Which strain along [100] under uniaxial stress brings the density of Si3Ge6Sn (Cm) to 4.60 g/cm³, within 0.01 g/cm³, can be answered with PBEsol calculations in the unnamed code, and that is what was done here. The calculations can only be done at -1.2, 0, +1.2 and +2.4 %, not at values in between.

The first run, at 0 %, gives 4.63 g/cm³. The value so far is too high, and since stretching a crystal usually lowers its density, the next setting to try is +1.2 %, which gives 4.60 g/cm³. This is close enough to 4.60 g/cm³: +1.2 % gives 4.60 g/cm³, found in two runs.